The aim is to find the strain along [1-100] under uniaxial stress at which the uniaxial stress of AlGaO3 (R3c) reaches -3.17 GPa, within 0.30 GPa. Calculations with MACE-MPA-0 in MACE 0.3.16 answer this. The available runs cover the settings -1, -0.5, +0.5 and +1 %. No other setting can be run.

At +1 %, the result is 3.11 GPa. The last result was too high. The correction follows from the fact that more stretching needs more tensile stress. The next run was made at +0.5 %. This gave 1.58 GPa.

A linear estimate from the last two results points to about -1.05 %. The run at -1 %, the closest available setting, gives -3.30 GPa. With this result, the target of -3.17 GPa is met within the tolerance. The search is complete.